# Step by step: reaching a chosen width of the top valence band in AlAs (wurtzite) by changing the pressure

Here we search for the pressure that gives AlAs (wurtzite) a width of the top valence band of 2.44 eV, with a tolerance of 0.02 eV, by running PBEsol calculations in the unnamed plane-wave code. Runs are available at -2, -1, 0, 1.8, 4.2, 9, 18, 30, 45 and 60 GPa and at no other settings.

To begin, we try 45 GPa. The result is 3.73 eV. The value is above the target, but a single run does not show the direction. A second run at 18 GPa gives 3.13 eV. A straight line through the last two runs reaches the target at about −13.0 GPa. The nearest available setting is −2 GPa, which gives 2.44 eV. This lies within the tolerance, so we are done.